The search covers 10 crystals that contain phosphorus and seeks a band gap of 7.4 eV, within 0.2 eV. Each step is one PW91 calculation in Quantum ESPRESSO 7.5. Structures had been relaxed with PBE before these calculations. The table lists the known mean atomic mass of each candidate.

```
candidate  structure  mean atomic mass (u)
AlGaIn2P4         Cm                 56.28
Ga4SbAsP2        R3m                 67.19
Ga7As2P5         R3m                 56.63
Sc2Zn2P2C      P-6m2                 42.09
BaCd2P2        P-3m1                 84.82
InPt5P        P4/mmm                160.17
PbBPF10        P-62m                 33.77
BaBPF10        P-62m                 28.39
AlInP2            Cm                 50.94
Ga3As2P        I-4m2                 65.00
```

In earlier results for crystals that contain phosphorus, mean atomic masses and band gaps mostly move in opposite directions. A higher mean atomic mass thus suggests a smaller band gap.

The first candidate is Ga3As2P. Its band gap comes out as 0.5 eV.

Since the value is too low, the next candidate has a lower mean atomic mass: BaBPF10, with 28.39 u. Result: 7.4 eV.

That is the crystal we were looking for, found after two runs.